This search aimed to find the strain along [001] under uniaxial stress that brings the transverse strain of NbFePb2O6 (P4/mmm) to −0.23 %, within 0.05 %. All runs used PBE in VASP 6.6.1. Runs were only possible at -2, -1, +1 and +2 %.

The search began at −2 %. The result was 0.47 %. Because a crystal that is stretched in one direction usually shrinks across it and the last result was too high, the next setting followed directly: −1 %. Its run gave 0.23 %. A straight line through the last two runs reached the target at about +0.9 %. The nearest available setting was +1 %, which gave −0.25 %. The value was within the tolerance, so we stopped after three runs.